## Uniaxial stress of CoPd2PtSi4 (Pm) as a function of strain along [010] under uniaxial stress

Which strain along [010] under uniaxial stress brings the uniaxial stress of CoPd2PtSi4 (Pm) to -1.633 GPa, within 0.200 GPa? PBEsol calculations in VASP 6.6.1 are made at several settings to find out. The available settings are limited to -2, -1, +1 and +2 %.

At +2 %, the first result is 1.872 GPa. It is known that more stretching needs more tensile stress. The value so far being too high, -1 % was chosen next and gave -0.846 GPa. A straight line through the last two runs reaches the target at about -1.9 %. The nearest available setting, -2 %, gives -1.628 GPa. The value is close enough to the target, so no further run is needed. The search took three runs.